**Tuning the surface energy of InSb (zinc blende) by varying the thickness of a film with (110) faces**

At which thickness of a film with (110) faces does the surface energy of InSb (zinc blende) come to 0.565 J/m², within 0.004 J/m²? We answered this with MACE-MPA-0+D3(BJ) calculations in MACE 0.3.16. Only 4.6, 9.1, 13.7 and 18.2 Å are available as settings for the runs.

We started at 13.7 Å. This gives 0.585 J/m².

The value exceeds the target. A second run at 9.1 Å gives 0.568 J/m². This is within the tolerance, and the search ends.